**Target mean nearest-neighbour distance for CaZrPd4Bi2 (R-3m): search over biaxial strain in the (0001) plane**

At which biaxial strain in the (0001) plane does the mean nearest-neighbour distance of CaZrPd4Bi2 (R-3m) come to 2.774 Å, within 0.001 Å? Calculations with PBEsol in VASP are used to answer this. Runs can be performed at 0, +0.5, +1 and +1.5 %, and at no other setting.

At 0 %, the first run yields 2.788 Å. The first run used the extreme setting at one end of the available range, and its value was already too high. Only settings on one side of it could therefore bring the value down, and the next run used +1 %, which gave 2.774 Å. This meets the target within the tolerance. In total, two runs were needed.